**Finding the biaxial strain in the (001) plane that gives Sc2FeBiO6 (Cm) a chosen in-plane stress**

The question is at which biaxial strain in the (001) plane the in-plane stress of Sc2FeBiO6 (Cm) reaches 0.86 GPa, within 0.20 GPa. Calculations with PET-OMat-S in UPET answer it. Runs are available only at -2, -1, +1 and +2 %.

At −2 %, the first run gives −1.54 GPa. The next run uses −1 % and gives −0.75 GPa. This choice follows from the last result, which was too low, and from the fact that more stretching needs more tensile stress. A straight line through the last two points crosses the target at about +1.0 %. The run at +1 %, the nearest setting, gives 0.80 GPa. This is within the tolerance. The search ends here.